We look for the biaxial strain in the (0001) plane that brings the Fermi velocity of VMoN2 (P-3m1) to 5.01 ×10⁵ m/s, allowing a deviation of 0.02 ×10⁵ m/s. The runs are revTPSS calculations carried out in VASP. All structures had been relaxed with PBEsol before the properties were calculated with a different method. Calculations are available only at -2.4, -1.2, 0, +1.2 and +2.4 %, so the answer has to be chosen from among these settings.

We begin at 0 % and obtain 4.96 ×10⁵ m/s. The result falls short of the target, and one run cannot tell us which way to go. A second run at +2.4 % gives 4.67 ×10⁵ m/s.

This moved away from the target, so we turn round and try -1.2 %, on the other side, obtaining 5.08 ×10⁵ m/s. Since no further setting lies between -1.2 % and 0 %, and neither of their results is within the tolerance of the target, no setting satisfies the condition. The closest is 0 %, which gives 4.96 ×10⁵ m/s. Linear interpolation between the two results suggests that 5.01 ×10⁵ m/s would be met at about -0.5 %.